For Ba2TiSi2O8 (P4bm) we set out to find the biaxial strain in the (001) plane at which its mean nearest-neighbour distance reaches 1.8297 Å, within 0.0010 Å, by calculation with MACE-MPA-0 in MACE 0.3.16. Our runs are restricted to 0, +1.5, +3 and +4.5 %, which means any answer must come from among these points.

We began at 0 % and obtained 1.8072 Å. Since stretching a crystal usually moves its atoms apart, and the value found so far was too low, the search shifted to +3 %, where the result was 1.8215 Å.

From a linear estimate based on the last two runs we expected the target at about +4.7 %, so we ran at +4.5 %, the closest setting available, and obtained 1.8295 Å. The result matches the target of 1.8297 Å within the tolerance, and with three runs made the search was finished.